Using PBE in VASP 6.6.1, I searched for the pressure that gives Mg2SiSnN4 (C2) a minimum direct gap of 2.655 eV, within 0.020 eV. My calculations cover 0, 4, 8, 12 and 16 GPa and nothing else.

My first run is at 0 GPa and yields 2.171 eV. The first run uses the setting at one end of the range and gives a value that is too low. Only settings on one side remain, so 4 GPa comes next. It gives 2.312 eV. Drawing a straight line through the last two results, I expect the target at about 13.7 GPa. At 12 GPa, the nearest setting, I get 2.558 eV. A linear estimate gives about 15.2 GPa. The nearest setting to that is 16 GPa, where the result is 2.668 eV. This falls within the tolerance, so I ended the search.